Searching among films that contain selenium for a set value of ionisation energy

The goal is to find, among 12 films that contain selenium, a crystal with an ionisation energy of 5.65 eV. A deviation of 0.04 eV is accepted. The ionisation energy of each candidate is computed separately with PBE in SIESTA.

The band gap of each candidate is known from earlier calculations. The values are listed below.

```
candidate	crystal structure	film	band gap (eV)
CdPbSeS(10-10)	P6_3mc	3.6 Å	1.4
Hg2TeSe(11-20)	P3m1	9.1 Å	1.1
Sn4PbTe4Se(110)	I4mm	6.4 Å	0.6
Y2Se2S(11-20)	P-6m2	4.4 Å	0.9
Mg2Cd3Te4Se(010)	Cm	9.2 Å	2.0
Zn2SeS(11-20)	P3m1	5.9 Å	2.6
AlInSe3(10-10)	R32	7.8 Å	1.0
Pb3TeSeS(010)	Imm2	9.5 Å	0.9
Zn4TeSe3(10-10)	–	14 Å, Te at the surface	1.0
AlAgSe2(110)	I-42d	8.5 Å	1.8
Bi2Sb2Te3Se3(010)	Cm	6.3 Å	0.2
Zn5Se2S3(110)	–	10 Å, Se at the surface	2.2
```

Earlier results for films that contain selenium show that those with a larger band gap mostly have a higher ionisation energy. This trend guides the choice of candidates.

We start with Hg2TeSe(11-20). The calculation gives 5.25 eV.

The value is below the target. The next candidate needs a larger band gap. CdPbSeS(10-10) has 1.4 eV and gives 5.06 eV.

Against the trend, CdPbSeS(10-10) gives a result further from the target. The search goes on, with band gap as a guide but not a rule. Since that is too low, we pick a crystal with a larger band gap, namely Mg2Cd3Te4Se(010) at 2.0 eV. It gives 5.59 eV.

A straight line through the last two results puts the target at a band gap of about 2.1 eV. Of the crystals left, Zn5Se2S3(110) comes nearest with 2.2 eV, and it gives 5.67 eV.

The tolerance is met by this crystal. The search took four runs in total.